We determine the biaxial strain in the (0001) plane at which the mean nearest-neighbour distance of Ga7InTe3Se5 (P3m1) reaches 2.5438 Å to within 0.0020 Å, using HSE06+D3 calculations in VASP 6.6.1. The settings considered here are limited to -3, -1.5, 0, +1.5 and +3 %.

At 0 %, the first run returns 2.5207 Å. The present value is too low. Because stretching a crystal usually moves its atoms apart, the appropriate next setting is +1.5 %, and this yields 2.5314 Å. The last two runs, joined by a straight line, indicate a setting of about +3.2 %. The nearest available choice is +3 %, returning 2.5429 Å. The target is reproduced within the tolerance, and the search terminates at this point.